The goal is a mean nearest-neighbour distance of 3.1125 Å for Cs2YAsSe (P-6m2), within 0.0030 Å. The setting varied is the share of Y replaced by Sc. Calculations use PBEsol in VASP 6.6.1. Only the settings 0, 33.3, 66.7 and 100 % are available for runs.

A first calculation is made at 66.7 %. It returns 3.0457 Å.

The target is higher than this result. A second point is needed to find the direction. At 33.3 %, the value is 3.0624 Å.

The last step fell short. The search continues past it, at 0 %. The calculation gives 3.1122 Å.

The result matches the target of 3.1125 Å within the tolerance. No further runs are needed.